**Which of the crystals of space group P4/mmm has the wanted elastic constant C11**

The search covers 8 crystals of space group P4/mmm. The goal is an elastic constant C11 of 162.16 GPa, within 10.00 GPa. Each candidate is calculated in turn with MACE-MPA-0 in MACE.

Earlier calculations provide the mean nearest-neighbour distance of every candidate. The table shows them.

| candidate | mean nearest-neighbour distance (Å) |
|---|---|
| Ni4PtSi5 | 2.47 |
| Lu2ScAlO6 | 2.03 |
| Co4Ni4CN | 1.99 |
| TaMoN2 | 2.20 |
| Ba2LaTi3O8 | 2.16 |
| NiPdSn4 | 2.77 |
| KTlI2 | 3.74 |
| LiHgO | 2.18 |

For crystals of space group P4/mmm, earlier results link mean nearest-neighbour distance and elastic constant C11. A larger mean nearest-neighbour distance usually comes with a lower elastic constant C11. The next candidate is chosen on this basis.

1. TaMoN2 goes first and gives 349.40 GPa.
2. The value is too high. So the next pick is Ni4PtSi5, whose mean nearest-neighbour distance is larger, at 2.47 Å. It gives 211.84 GPa.
3. A linear estimate from the last two results gives a mean nearest-neighbour distance of about 2.57 Å. The nearest remaining candidate is NiPdSn4, with 2.77 Å. Its result is 102.65 GPa.

After three runs, the search stops here. The wanted crystal should have a mean nearest-neighbour distance from 2.47 Å to 2.77 Å. This follows from the results so far and the search rule. No remaining candidate lies in that window. The closest result was for Ni4PtSi5, with 211.84 GPa.